A prescribed mean nearest-neighbour distance for Ba3CaNb2O9 (P6_3/mmc) and the biaxial strain in the (0001) plane required to reach it

The biaxial strain in the (0001) plane at which the mean nearest-neighbour distance of Ba3CaNb2O9 (P6_3/mmc) attains 2.1785 Å, to within 0.0008 Å, is to be determined. For this purpose, calculations are carried out with SevenNet-l3i5 using SevenNet 0.13.0. The settings open to calculation are restricted to -2, -1, 0, +1 and +2 %.

The starting point is −1 %, for which 2.1810 Å is found. Because the current result is too high and stretching a crystal usually moves its atoms apart, the search proceeds to −2 %. The value found there is 2.1770 Å. Between −2 % and −1 %, which are adjacent among the available settings, the result passes through the target of 2.1785 Å. Neither setting, however, gives a value within the tolerance. The nearest value, 2.1770 Å, is found at −2 %, and a straight line between the two results meets the target at about −1.6 %.